**The share of Zn replaced by Cd at which Zn3Sb2P4 (P-43m) has the wanted density**

Which share of Zn replaced by Cd puts the density of Zn3Sb2P4 (P-43m) at 4.573 g/cm³, within 0.030 g/cm³? Calculations with PBE in the unnamed plane-wave code settle it. Runs are only available at 0, 33.3, 66.7 and 100 %.

At 33.3 % the result is 4.497 g/cm³. That is too low, and one run doesn't tell which way to go, so I tried 66.7 %: 4.672 g/cm³. 33.3 % and 66.7 % sit next to each other and their results straddle 4.573 g/cm³, but both fall outside the tolerance. The nearer one is 33.3 %, at 4.497 g/cm³. A linear estimate between them gives roughly 48 %.